Dependence of the volume per atom of In3Ni4Ag3 (P2/m) on biaxial strain in the (100) plane

Calculations with MACE 0.3.16 at the MACE-MPA-0 level are used to find the biaxial strain in the (100) plane at which In3Ni4Ag3 (P2/m) has a volume per atom of 17.986 Å³ ± 0.030 Å³. The data set contains runs at 0, +0.75, +1.5 and +2.25 % and at no other settings.

A first calculation at 0 % gives 17.424 Å³. +0.75 % is chosen next. The value so far is too low, and stretching a crystal usually gives it more volume. The run with +0.75 % gives 17.605 Å³. A straight line through the last two runs reaches the target at about +2.33 %. The nearest available setting is +2.25 %, which gives 17.987 Å³. The result matches 17.986 Å³ within the tolerance. The search ends after three runs.